One at a time, candidates from 11 crystals of three elements are calculated with PBE in GPAW with local orbitals until one shows an effective electron mass of 0.671 mₑ, within 0.030 mₑ. Earlier calculations give the band gap of each candidate, as listed below.

| candidate | structure | band gap (eV) |
|---|---|---|
| SnTeO4 | Cmmm | 0.5 |
| MgZnF4 | Cmmm | 4.8 |
| Si2CO6 | C2 | 6.1 |
| TiSiO4 | R-3m | 3.1 |
| Cd2P2O7 | C2/m | 2.8 |
| Zn3CdS4 | P3m1 | 1.5 |
| NaInF4 | R-3m | 3.9 |
| BiSbO4 | I4_1/a | 2.2 |
| SnPb2Se4 | Ama2 | 1.3 |
| Zn2TeSe | P3m1 | 0.5 |
| Cd2TeS | P-4m2 | 0.5 |

Among crystals of three elements, a larger band gap has mostly gone together with a larger effective electron mass in earlier results, and the choice of candidates follows this trend.

Zn3CdS4 is taken first, with a result of 0.156 mₑ. Too low a result calls for a larger band gap. The choice falls on MgZnF4, whose band gap is 4.8 eV, and it gives 0.507 mₑ. Since the value is too low, Si2CO6 is chosen next for its larger band gap of 6.1 eV. It yields 0.679 mₑ. This crystal is therefore the one sought, and the search ends.